Objective: find the pressure at which the lattice parameter c of HgSnTeSe (Ima2) reaches 8.220 Å, within 0.040 Å. Method: PBE calculations in CP2K. Runs are available only at the following settings: 0, 1.5, 3 and 6 GPa.

A first calculation at 0 GPa returns 8.754 Å.

Pressure usually shortens the lattice parameters. With the value too high, this points to 1.5 GPa as the next setting. Result: 8.397 Å.

The result moved toward the target but did not reach it, so the search continues to 6 GPa, which gives 7.872 Å.

From a straight line through the two latest results, the target falls at roughly 3.0 GPa. The closest available setting is 3 GPa. It yields 8.200 Å.

The result meets the target of 8.220 Å within tolerance. The search ends after four runs.

The following table records each run described above, in the order performed.

| pressure (GPa) | c (Å) |
|---|---|
| 0 | 8.754 |
| 1.5 | 8.397 |
| 6 | 7.872 |
| 3 | 8.200 |